The aim is to find which of 8 crystals that contain indium has a formation energy of -0.712 eV/atom, within 0.030 eV/atom. The formation energy is calculated with PBEsol in the unnamed plane-wave code, one candidate at a time. For all candidates, the mean atomic mass is available in advance, as shown below.

| candidate | structure | mean atomic mass (u) |
|---|---|---|
| InAg4 | P-6m2 | 109.3 |
| AlIn4As3P2 | I-4m2 | 77.3 |
| In2Co3Pd3Sn2 | Pmm2 | 96.3 |
| Sc2Ga2InN5 | C2/m | 41.4 |
| CsIn | Fd-3m | 123.9 |
| TmInAu2 | Heusler | 169.4 |
| AlGa2In3Sb4P2 | C2 | 88.3 |
| AlGa2In3N6 | P31m | 49.6 |

Earlier results for crystals that contain indium indicate that the mean atomic mass and the formation energy mostly rise together. Candidates with a higher mean atomic mass are therefore expected to have a higher formation energy.

For the first candidate, CsIn, the calculated formation energy is -0.022 eV/atom.

The value exceeds the target. The next choice is Sc2Ga2InN5, which has a lower mean atomic mass of 41.4 u, and the calculation gives -0.798 eV/atom.

A linear estimate from the last two results suggests a mean atomic mass of roughly 50.5 u. The closest remaining candidate is AlGa2In3N6 (49.6 u), which yields -0.352 eV/atom.

The interval from 41.4 u to 49.6 u is where, according to the results and the guiding rule, the mean atomic mass of the wanted crystal should lie. None of the candidates not yet computed falls inside it, and the search therefore ended without a result. Its closest approach was Sc2Ga2InN5, at -0.798 eV/atom.